Here the search runs over 13 crystals of space group Cmmm, seeking a mean nearest-neighbour distance of 2.362 Å within 0.030 Å. We compute one candidate at a time, with PBEsol in GPAW. As a guide, the following table lists the mean atomic mass of each candidate, which is known beforehand.

| candidate | mean atomic mass (u) |
|---|---|
| CuAsF4 | 35.7 |
| Ni3Pt | 92.8 |
| AlAsS4 | 38.4 |
| Mg2TiB6 | 17.9 |
| Ti2AlGa | 48.1 |
| NbTeO | 78.8 |
| NaMnH4 | 13.7 |
| CrPt5 | 171.2 |
| Al6Co2Cu3Rh | 47.8 |
| Al4CoNiIr2 | 76.2 |
| In2Cu | 97.7 |
| TiNb | 70.4 |
| Sn3Se2S | 91.0 |

In earlier results for crystals of space group Cmmm, candidates with a higher mean atomic mass have mostly had a larger mean nearest-neighbour distance, which points the search in a useful direction.

Our first choice is CuAsF4. Its mean nearest-neighbour distance is 2.083 Å. The value is below the target, so we turn to a crystal with a higher mean atomic mass. For TiNb, at 70.4 u, the result is 2.795 Å. Fitting a straight line to the last two results gives a mean atomic mass of about 49.3 u for the target. The best match left is Ti2AlGa, with 48.1 u, and it gives 2.783 Å. To bring the value down, we pick AlAsS4, whose mean atomic mass of 38.4 u is lower. This yields 2.376 Å. This is the crystal we were looking for, and the search ends here.